The goal is to find, among 13 crystals of space group Pm that contain germanium, a crystal with a lattice parameter b of 3.47 Å. A deviation of 0.02 Å is accepted. The lattice parameter b of each candidate is computed separately with PW91 in SIESTA.

The known mean atomic mass of each candidate is given in the following table.

| candidate | mean atomic mass (u) |
|---|---|
| Co3NiSi3Ge | 49.0 |
| Si2GeC | 35.2 |
| PdPtIr2Si2Ge2 | 110.9 |
| Zr2Si3GeN8 | 32.2 |
| NiPt3Si3Ge | 100.1 |
| PdPtSiGe | 100.6 |
| Co2Ni2Si3Ge | 49.0 |
| Si3GeSn2N8 | 36.2 |
| Pd3PtSi2Ge2 | 89.5 |
| NiRu3Si3Ge | 64.8 |
| Ni2Pd2SiGe3 | 72.0 |
| Mo2SiGe3 | 73.0 |
| Ni2Ir2Si3Ge | 82.3 |

Within crystals of space group Pm that contain germanium, the mean atomic masses and lattice parameters b from earlier results mostly rise together. A higher mean atomic mass thus points to a larger lattice parameter b. This guides which candidate is tried next.

The first candidate is Co2Ni2Si3Ge. Its lattice parameter b comes out as 3.21 Å. The result falls short of the target. So we choose Ni2Ir2Si3Ge, whose mean atomic mass is higher at 82.3 u. Its result is 3.48 Å. This crystal fulfils the target of 3.47 Å. The search is complete.